**Finding the pressure that gives CdTe (zinc blende) a chosen density**

For CdTe (zinc blende), we look for the pressure at which the density comes to 6.7 g/cm³, within 0.1 g/cm³. Each run is a calculation with PBEsol in VASP 6.6.1. Calculations are available only at the following settings: 0, 2, 4 and 8 GPa.

The search begins at 0 GPa, where the result is 5.8 g/cm³. The value so far is too low. Since pressure raises the density, the next setting should lie on the side this indicates, so we try 2 GPa. It gives 6.1 g/cm³. The direction was right, but the step was too small. A run further on, at 4 GPa, gives 6.3 g/cm³. A straight line through the last two runs reaches the target at about 8.0 GPa. The nearest available setting is 8 GPa, which gives 6.7 g/cm³. The result lies within the tolerance, so no further runs are needed.